**Dependence of the density of Al4NiCuW2 (P4/mmm) on biaxial strain in the (001) plane**

For Al4NiCuW2 (P4/mmm), the biaxial strain in the (001) plane is sought at which the density comes to 8.603 g/cm³, with a tolerance of 0.010 g/cm³. The runs are PET-OMat-S calculations performed in UPET 0.3.1. Within the present scheme, calculations are possible exclusively at -0.8, 0, +0.8 and +1.6 %.

A first calculation at 0 % gives 8.701 g/cm³. The current value is too high. It is known that stretching a crystal usually lowers its density. The search therefore moves to +0.8 %, which yields 8.601 g/cm³. With this result inside the tolerance, the search ends. The setting at which the value would be exactly 8.603 g/cm³ is estimated by interpolation as about +0.784 %.